At which biaxial strain in the (0001) plane does the density of MnO (R-3m) come to 5.25 g/cm³? The tolerance is 0.01 g/cm³. Runs are done with PBE in VASP 6.6.1. Calculations can be done for 0, +1.5, +3 and +4.5 % and for no other settings.

Run 1, at 0 %: 5.40 g/cm³.

Current value: too high. Since stretching a crystal usually lowers its density, the search moves toward +1.5 %. The run at +1.5 % gives 5.33 g/cm³.

By a straight line through the last two results, the target lies near +3.2 %. +3 % is the closest setting available. It yields 5.25 g/cm³.

This is close enough. The search is complete after three runs.

All runs are listed below in the order they were made.

```
strain (%)  density (g/cm³)
0                      5.40
1.5                    5.33
3                      5.25
```